Among 8 crystals of space group P4/mmm, the one with a maximum atomic spin moment of 3.381 μB, within 0.090 μB, is sought. The maximum atomic spin moment is calculated for one candidate at a time, with PBEsol in the unnamed code. Earlier work provides density of states at the Fermi level for each candidate, as listed in the following table.

\begin{tabular}{lr}
\hline
candidate & DOS at the Fermi level (states/eV per atom) \\
\hline
Ca2TiCrO6 & 0.3 \\
MnFePt6 & 0.8 \\
La2TiFeO6 & 0.5 \\
VPb2AsO6 & 0.2 \\
ZnFeO2 & 0.6 \\
VPb2SbO6 & 0.3 \\
MnFeCo6 & 1.7 \\
Ba2FeHgS4 & 0.3 \\
\hline
\end{tabular}

Earlier results are available for crystals of space group P4/mmm. They show that those with a higher density of states at the Fermi level mostly have a larger maximum atomic spin moment, and the candidates are chosen accordingly. The search begins with MnFePt6. It gives 3.745 μB. Too high a value is found. Next comes ZnFeO2, whose density of states at the Fermi level is lower, at 0.6 states/eV per atom. The result is 3.395 μB. A value of 3.395 μB is found for ZnFeO2. This meets 3.381 μB. All together, two runs were needed.